Aim: find which of 16 crystals that contain lead reaches a formation energy of −1.725 eV/atom, give or take 0.100 eV/atom. Method revPBE, program SIESTA, one crystal at a time. I already have the mean atomic mass for each of them:

| candidate | mean atomic mass (u) |
|---|---|
| Ti2SiPb3O9 (P4/mmm) | 59 |
| Zn5Pb (R32) | 89 |
| Zr2SnPbO6 (P4/mmm) | 60 |
| GeSnPb2 (P3m1) | 151 |
| Ba2TiPbO6 (Fm-3m) | 63 |
| SrRu2PbO6 (Imm2) | 59 |
| LaPb3 (Cu3Au type) | 190 |
| CdPbSe2 (R-3m) | 119 |
| BaTi2PbO6 (Imm2) | 54 |
| Hf2SnPbO6 (P4/mmm) | 78 |
| BaTi3Pb2O9 (Cmmm) | 56 |
| La5Pb3 (P6_3/mcm) | 165 |
| Ge3Pb3C2 (R3m) | 108 |
| CdSi2PbO7 (C2) | 44 |
| Zn2CdPb (F-43m) | 113 |
| Pb2SeS (Pmm2) | 131 |

I go by a trend from earlier results for crystals that contain lead: the ones with a higher mean atomic mass mostly also have a higher formation energy.

For LaPb3, the first candidate, the formation energy is −0.408 eV/atom. Since the value is too high, I pick Pb2SeS, whose mean atomic mass is lower at 131 u. Result: −0.595 eV/atom. Too high, so next a crystal with a lower mean atomic mass: Zn5Pb, at 89 u. It gives 0.214 eV/atom. Zn5Pb does not follow the guide: its result is further off. So mean atomic mass is not the only thing that matters, and I continue. Since the value is too high, I pick CdSi2PbO7, whose mean atomic mass is lower at 44 u. Result: −1.697 eV/atom. That is the one. I stop here.